At which biaxial strain in the (001) plane does the band gap of FeOF (Pmn2_1) reach 0.696 eV, within 0.004 eV? Calculations with PBEsol in GPAW 26.7.0 answer this. The available settings are -3.6, -2.4, -1.2 and 0 %, and no others.

Start at 0 %. The result is 0.729 eV. The first value was too high, and it came from an end setting. Only one direction is open. The next run uses -2.4 % and gives 0.695 eV. This is within the tolerance of the target value. We stop here after two runs.